The task is to find, among 11 crystals of space group Immm, a crystal whose maximum zone-centre phonon frequency without LO shift is 493.8 cm⁻¹ to within 20.0 cm⁻¹. I run r2SCAN calculations in VASP for one candidate after another. I start from the volume per atom of each candidate, known from earlier calculations:

<table>
<tr><th>candidate</th><th>volume per atom (Å³)</th></tr>
<tr><td>Sr2CuO3</td><td>14.549</td></tr>
<tr><td>LuSc2N3</td><td>12.124</td></tr>
<tr><td>ScAl2N3</td><td>9.401</td></tr>
<tr><td>Ca5Se4S</td><td>25.632</td></tr>
<tr><td>SrS2</td><td>26.780</td></tr>
<tr><td>Sc2AlN3</td><td>10.477</td></tr>
<tr><td>GaIn2N3</td><td>11.643</td></tr>
<tr><td>CaS2</td><td>23.539</td></tr>
<tr><td>YGa2N3</td><td>11.320</td></tr>
<tr><td>RbO</td><td>22.183</td></tr>
<tr><td>Ba5Se4S</td><td>35.953</td></tr>
</table>

I choose the next candidate using a trend from earlier results: in crystals of space group Immm, a larger volume per atom mostly comes with a lower maximum zone-centre phonon frequency without LO shift.

1. The first candidate is YGa2N3. Its maximum zone-centre phonon frequency without LO shift comes out as 613.1 cm⁻¹.
2. The result lies above the target. Next I take Sr2CuO3, with a larger volume per atom of 14.549 Å³, and obtain 528.0 cm⁻¹.
3. To bring the value down, I go to a crystal with a larger volume per atom: RbO (22.183 Å³). It gives 833.2 cm⁻¹.
4. Contrary to the rule of thumb, RbO takes the value further from the target. Evidently the volume per atom does not decide everything, and I continue. To bring the value down, I go to a crystal with a larger volume per atom: Ba5Se4S (35.953 Å³). It gives 194.3 cm⁻¹.
5. The linear estimate from the last two results is a volume per atom of about 29.498 Å³. Among the remaining crystals, SrS2 with 26.780 Å³ is nearest, and its result is 486.7 cm⁻¹.

This crystal meets the requirement, so no further candidates need to be checked.